## Finding the thickness of a film with (001) faces that gives TiO2 (Pnma) its desired band gap

At which thickness of a film with (001) faces does the band gap of TiO2 (Pnma) reach 2.678 eV, within 0.002 eV? Calculations with PBEsol in Quantum ESPRESSO are used to answer this question. Calculations are available only at the following settings: 4.5, 9, 13.5 and 18 Å.

An initial run is made at 9 Å, and it gives 2.662 eV. This is too low, and a single run does not show which way to go, so a second run is made at 4.5 Å. It gives 2.249 eV. That moved away from the target. The search therefore turns to the opposite side, at 13.5 Å, which yields 2.679 eV. That is close enough to the target of 2.678 eV, so the search stops after three runs.